**Search over pressure for the Grüneisen parameter of Si (diamond)**

At which pressure does Si (diamond) reach a Grüneisen parameter of 0.080, within 0.020? Runs with PBEsol in Quantum ESPRESSO answer this. The available settings are 0, 2, 4, 6 and 8 GPa, and no others can be run.

The starting run, at 0 GPa, yields 0.389. Run one sat at the edge of the available settings and came out too high. With one side left to search, 4 GPa is next. Result: 0.203. A straight line through the last two runs reaches the target near 6.6 GPa. Nearest available setting 6 GPa gives 0.086. The target is met within tolerance after three runs. No further runs.